You vary the biaxial strain in the (0001) plane for GaPb3 (P6_3/mmc) until its volume per atom comes to 29.017 Å³ within 0.040 Å³. The calculations run in VASP with SCAN. You can run the calculation only at 0, +1, +2 and +3 %.

A first calculation at 0 % gives 28.144 Å³. The current value is too low. From physics we know that stretching a crystal usually gives it more volume, so +2 % is the sensible next choice. It yields 28.821 Å³. A straight line through the last two runs reaches the target at about +2.6 %. The nearest available setting is +3 %, which gives 29.023 Å³. That meets the target within the tolerance. The search ends here, after three runs.